**Selection from crystals that contain sodium by Debye temperature**

Among 10 crystals that contain sodium, a Debye temperature of 349.1 K (tolerance 10.0 K) is sought. Each candidate is calculated in turn with PBE using SIESTA. Previously calculated mean nearest-neighbour distance for each candidate:

| candidate | mean nearest-neighbour distance (Å) |
|---|---|
| NaLiBrCl (R3m) | 2.740 |
| Na3LiH4 (Pm-3m) | 2.344 |
| NaLiTa2O4 (P-3m1) | 2.177 |
| Na3SbSe4 (I-43m) | 2.772 |
| NaF (rock salt) | 2.360 |
| NaZnP (P4/nmm) | 2.673 |
| Na4PtRuSb4 (C2/m) | 2.866 |
| NaSnP (P6_3mc) | 2.755 |
| NaPF6 (Fm-3m) | 1.727 |
| NaHgP (P4/nmm) | 2.809 |

Trend from earlier results, limited to crystals that contain sodium: larger mean nearest-neighbour distance, mostly lower Debye temperature. Candidates are picked accordingly.

First calculated: Na3LiH4, at 581.7 K. This is too high, so the next candidate has a larger mean nearest-neighbour distance: Na4PtRuSb4, with 2.866 Å. It gives 175.1 K. A linear estimate from the last two results gives a mean nearest-neighbour distance of about 2.643 Å. The closest remaining candidate is NaZnP (2.673 Å), which yields 342.4 K. This is the crystal that was looked for, after three runs.